The mean nearest-neighbour distance of TiSb2 (I4/mcm) depends on the thickness of a film with (101) faces. We look for the setting that gives 2.8229 Å, within 0.0020 Å. Each run uses PBE in VASP 6.6.1. We restrict the search to the settings we can compute, which are 4.4, 6.6, 8.8 and 11 Å.

At 4.4 Å the calculation gives 2.7880 Å. With the first run placed at the extreme end of the range and its result too low, the search could only move in one direction. 6.6 Å was therefore tried next, giving 2.7892 Å. We are closer but not there. So we continue to 8.8 Å and get 2.8032 Å. The change helps, but too little. The next run goes further, to 11 Å, and yields 2.8218 Å. This is close enough. We end the search here.

Here are all the runs in order.

| thickness (Å) | mean nearest-neighbour distance (Å) |
|---|---|
| 4.4 | 2.7880 |
| 6.6 | 2.7892 |
| 8.8 | 2.8032 |
| 11 | 2.8218 |